### Band gap of BaSrTi2O6 (P4/mmm) as a function of strain along [110] under uniaxial stress

We look for the strain along [110] under uniaxial stress at which BaSrTi2O6 (P4/mmm) has a band gap of 1.798 eV, within 0.004 eV. The runs use PBEsol in VASP. The set of settings for which results can be obtained is limited to -2.4, -1.6, -0.8 and 0 %.

Starting at -2.4 % gives 1.714 eV.

The first run, made at the end of the available range, gave too low a value. This leaves the settings on one side only. Of these, -1.6 % is next, and it yields 1.746 eV.

The linear estimate from the last two runs is about -0.30 %. The next run is at the nearest setting, 0 %, and gives 1.797 eV.

The tolerance is met, so no further run is needed.